Matching a target lattice parameter c in SnPbTeSe (Pmn2_1) by varying the pressure

For SnPbTeSe (Pmn2_1), a lattice parameter c of 4.4412 Å is wanted, within 0.0100 Å. The pressure that gives it is found from rev-vdW-DF2 calculations in VASP. The runs are limited to 0, 1.5, 3 and 6 GPa.

The search is started at 0 GPa. The result is 4.6065 Å. The present value is too high. The side to search is set by a known relation: pressure usually shortens the lattice parameters. Accordingly 1.5 GPa is used. It yields 4.5182 Å.

From a linear estimate, the target is expected near 2.8 GPa. So 3 GPa is used, as the closest setting. The result is 4.4441 Å. The result is close enough to 4.4412 Å, and the search is complete.